Determination of the biaxial strain in the (001) plane at which CaTiO3 (I4/mcm) attains a target density

The question addressed was at which biaxial strain in the (001) plane the density of CaTiO3 (I4/mcm) attains 4.229 g/cm³, within 0.010 g/cm³. It was answered by PBEsol calculations performed with Quantum ESPRESSO. No runs can be carried out except at -2.4, -1.2, 0, +1.2 and +2.4 %.

Initially, 0 % was used, and 4.098 g/cm³ was obtained.

So far the result is too low. It is known that stretching a crystal usually lowers its density. Accordingly, -1.2 % is chosen as the next setting, and 4.166 g/cm³ is obtained.

A linear estimate from the two most recent runs gives about -2.3 %. Since -2.4 % is the nearest available setting, it was used. The result was 4.235 g/cm³.

The target of 4.229 g/cm³ is thus met within the tolerance, and the search is ended after three runs.